# Locating a chosen minimum direct gap among sheets that contain sulfur

Calculations with LDA, carried out in GPAW for one candidate after another, are used to find which of 11 sheets that contain sulfur has a minimum direct gap of 1.55 eV within 0.06 eV. As a starting point, the mean nearest-neighbour distance of each candidate is taken from earlier calculations and shown in the table.

```
candidate,form,mean nearest-neighbour distance (Å)
BiSbTe2S,2 layers,2.896
Cu2WS4,single layer,2.233
MoS2,4 layers,2.377
Ge2Sb2S5,2 layers,2.637
ZrS2,"parallel, S over a deeper S",2.528
Ga2SeS,"turned 180°, S over Ga",2.384
WSeS,4 layers,2.427
HfS2,3 layers,2.511
In4Te2SeS,single layer,2.617
InSbTe2S,single layer,2.802
WTeS,"turned 180°, S over a hollow",2.495
```

Within sheets that contain sulfur, earlier results show the minimum direct gap mostly falling as the mean nearest-neighbour distance rises, so that a larger mean nearest-neighbour distance points to a smaller minimum direct gap. This guides the selection. The first candidate is In4Te2SeS, whose minimum direct gap comes out at 1.45 eV. This is too low, so a crystal with a smaller mean nearest-neighbour distance comes next: ZrS2, with 2.528 Å. It gives 1.52 eV. That matches the target of 1.55 eV within the tolerance, so this is the crystal that was looked for.